The question was which of 11 films with (110) faces that contain phosphorus would give an ionisation energy of 3.00 eV, with a tolerance of 0.10 eV. Candidates were calculated one after the other with r2SCAN in the unnamed code.

The table below gives the mean nearest-neighbour distance for each candidate, taken from calculations made earlier.

| candidate | crystal structure | film | mean nearest-neighbour distance (Å) |
|---|---|---|---|
| Ba4P2O(110) | Cmce | 6.5 Å | 2.7607 |
| CdSiP2(110) | I-42d | 10.0 Å | 2.2996 |
| In2AsP(110) | I-42d | 12.9 Å | 2.5629 |
| NbP(110) | I4_1md | 8.2 Å | 2.4762 |
| AlGaInP3(110) | C222_1 | 15.9 Å | 2.3779 |
| BeSnP2(110) | – | 10 Å, P at the surface | 2.2360 |
| Li5Zn7Ag2P7(110) | – | 14 Å, Ag at the surface | 2.4541 |
| CuP2(110) | P2_1/c | 3.5 Å | 2.2262 |
| Sr2ZnAsP(110) | Cmc2_1 | 8.2 Å | 2.5886 |
| GaAlP2(110) | Pmc2_1 | 10.0 Å | 2.3145 |
| Be5Sn5As4P6(110) | – | 10 Å, As at the surface | 2.2524 |

Among films with (110) faces that contain phosphorus, earlier results indicated that the ionisation energy was mostly lower where the mean nearest-neighbour distance was larger. The search was guided by this.

1. We started with In2AsP(110), which gave 5.25 eV.
2. With the result too high, we chose Ba4P2O(110), whose mean nearest-neighbour distance of 2.7607 Å was larger. Its calculation gave 2.52 eV.
3. The value fell short of the target, so the search turned to a crystal with a smaller mean nearest-neighbour distance, Sr2ZnAsP(110) at 2.5886 Å. The result was 3.05 eV.

This was the crystal in question, found after three runs.